At which biaxial strain in the (0001) plane does the strain normal to the plane of MgCdGeSnO6 (R3) come to -1.1 %, within 0.2 %? We answer this with calculations using PET-OMat-S in UPET. We restrict the calculations to the settings -3, -1.5, +1.5 and +3 %, since the setup admits no others.

We begin with a run at -1.5 %. It gives 1.1 %. So far the value is too high. We know that a crystal that is stretched in a plane usually gets thinner across it. The next run therefore uses +1.5 % and returns -1.2 %. This is close enough to the target of -1.1 %, and the protocol ends after two runs.